Which of 11 crystals of four elements has a band gap of 0.5 eV, within 0.1 eV? The band gap is calculated with SCAN+rVV10 in VASP, one candidate at a time.

Known values of the formation energy, from previous calculations, for all candidates:

```
candidate,structure,formation energy (eV/atom)
MgGaInS4,R3m,-0.9567
Ca2MgAsN,P4/mmm,-1.1768
Si3Ge3PbC,P3m1,0.3266
ZrTiSe3S3,Pm,-1.1992
Mg2GeSnO6,C2/m,-2.2851
NiAuPdSn,P3m1,-0.0792
Zr2V2C3N,R-3m,-0.8306
MgCd2SeS2,Imm2,-1.0227
AlGaPN,Pmc2_1,-0.7150
MgGaInSe4,R3m,-0.7599
CdSnPb2Se4,R3m,-0.5120
```

The choice of the next candidate follows a trend from earlier results for crystals of four elements: where the formation energy is higher, the band gap is mostly smaller.

1. First, NiAuPdSn is calculated. Result: 0.0 eV.
2. Too low. A crystal with a lower formation energy is chosen, CdSnPb2Se4 (-0.5120 eV/atom), and gives 0.5 eV.

With this result inside the tolerance, the crystal is identified and the search is complete after two runs.